# Screening films with (100) faces for a given ionisation energy

We search 14 films with (100) faces for an ionisation energy of 6.89 eV, within 0.10 eV, calculating one candidate at a time with PBEsol in GPAW 26.7.0 with local orbitals. The candidates and their band gaps, as found in earlier calculations, are these:

<table>
<tr><th>candidate</th><th>crystal structure</th><th>film</th><th>band gap (eV)</th></tr>
<tr><td>ScInO3(100)</td><td>C2/m</td><td>5.7 Å</td><td>1.878</td></tr>
<tr><td>Mg3ZnSnO5(100)</td><td>–</td><td>9 Å, Sn at the surface</td><td>0.690</td></tr>
<tr><td>HfO2(100)</td><td>P4_2/nmc</td><td>3.6 Å</td><td>3.776</td></tr>
<tr><td>ZrTiO4(100)</td><td>Pmn2_1</td><td>5.8 Å</td><td>3.997</td></tr>
<tr><td>SiGeSn(100)</td><td>Imm2</td><td>6.2 Å, H-capped</td><td>1.261</td></tr>
<tr><td>HfTiO4(100)</td><td>C2/m</td><td>12.1 Å</td><td>2.979</td></tr>
<tr><td>AlGaInBiSb4(100)</td><td>I-4</td><td>6.4 Å</td><td>0.659</td></tr>
<tr><td>SiO2(100)</td><td>P2_1</td><td>4.4 Å</td><td>5.922</td></tr>
<tr><td>MgTa2O6(100)</td><td>P4_2/mnm</td><td>7.1 Å</td><td>3.042</td></tr>
<tr><td>ZrGeO4(100)</td><td>C2/m</td><td>11.2 Å</td><td>3.213</td></tr>
<tr><td>NbCo2SbS2(100)</td><td>Pmn2_1</td><td>3.6 Å</td><td>0.202</td></tr>
<tr><td>ZrHfO4(100)</td><td>I-4m2</td><td>8.0 Å</td><td>3.730</td></tr>
<tr><td>In2Te5(100)</td><td>I4/m</td><td>8.0 Å</td><td>1.200</td></tr>
<tr><td>Na3Li2Zn5Sb5(100)</td><td>–</td><td>11 Å, Li at the surface</td><td>0.154</td></tr>
</table>

For films with (100) faces, previous calculations show a trend: the band gap and the ionisation energy mostly rise together. A larger band gap therefore suggests a higher ionisation energy.

The calculation for AlGaInBiSb4(100), the first candidate, gives 4.65 eV.

The last value is too low. A larger band gap points to ZrGeO4(100), at 3.213 eV, which gives 6.77 eV.

To raise the result, we choose ZrHfO4(100), whose band gap of 3.730 eV is larger. The calculation gives 6.86 eV.

The search stops here, since this crystal meets the requirement. It took three runs.